Setting the minimum direct gap of MgCdTe2 (P3m1) by varying the pressure

Which pressure gives MgCdTe2 (P3m1) a minimum direct gap of 2.56 eV, allowing 0.03 eV? The answer comes from calculations with GLLB-SC, run in GPAW. All calculations start from structures that had been relaxed with PBEsol. Runs can only be done at 0, 2, 4 and 8 GPa. Nothing in between is available.

The first run, at 4 GPa, gives 2.70 eV. The first value lies above the target. Which way to move is not yet known, so a second run follows at 0 GPa, with 2.39 eV.

A straight line through the two latest runs crosses the target at about 2.2 GPa. The run at 2 GPa, nearest to this, gives 2.56 eV. This lies within the tolerance, and the search ends.